Here the task is to pick, out of 13 crystals of space group P-6m2 that contain phosphorus, one whose density is 2.573 g/cm³, within 0.100 g/cm³. Each candidate is run separately with PBE+D3(BJ) in VASP. Below is the mean atomic mass of each candidate, which is known in advance.

<table>
<tr><th>candidate</th><th>mean atomic mass (u)</th></tr>
<tr><td>YPTe2Se2</td><td>88.8</td></tr>
<tr><td>AlIn7P8</td><td>67.4</td></tr>
<tr><td>ScNbP2Cl2</td><td>45.1</td></tr>
<tr><td>VBiP2Br2</td><td>80.3</td></tr>
<tr><td>AlB2P3</td><td>23.6</td></tr>
<tr><td>ScB7P8</td><td>23.0</td></tr>
<tr><td>WPBr</td><td>98.2</td></tr>
<tr><td>B6PN5</td><td>13.8</td></tr>
<tr><td>Al6PN5</td><td>21.9</td></tr>
<tr><td>VSbP2Cl2</td><td>50.9</td></tr>
<tr><td>InB7P8</td><td>27.4</td></tr>
<tr><td>VSbP2I2</td><td>81.4</td></tr>
<tr><td>Ga6PN5</td><td>43.3</td></tr>
</table>

Going by earlier results for crystals of space group P-6m2 that contain phosphorus, those with a higher mean atomic mass mostly have a higher density. This guides which one to try.

The first candidate is YPTe2Se2, and its density comes out as 5.641 g/cm³.

With the last result too high, Ga6PN5 follows (mean atomic mass 43.3 u, which is lower), and it gives 4.251 g/cm³.

Since the result is above the target, I picked ScB7P8, with a lower mean atomic mass of 23.0 u, and got 2.423 g/cm³.

From a linear estimate, the target should be near a mean atomic mass of 24.7 u. Among the remaining crystals, AlB2P3 (23.6 u) is closest and gives 2.549 g/cm³.

With that, the search is over, since this crystal meets the target within tolerance.